Target density for Ga4P3N (Cm): scan of biaxial strain in the (010) plane

The density of Ga4P3N (Cm) is to reach 4.344 g/cm³ within 0.009 g/cm³. The biaxial strain in the (010) plane needed is found by calculations with SevenNet-l3i5 in SevenNet 0.13.0. Of all settings, only -1.2, 0, +1.2 and +2.4 % can be used for runs.

Starting at −1.2 %, the result is 4.399 g/cm³. The result is too high, and stretching a crystal usually lowers its density. The search therefore continues with +1.2 %, giving 4.279 g/cm³. A straight line through the last two results points to about −0.1 %. The nearest setting, 0 %, gives 4.339 g/cm³. That matches 4.344 g/cm³ within tolerance, and the search stops here, after three runs.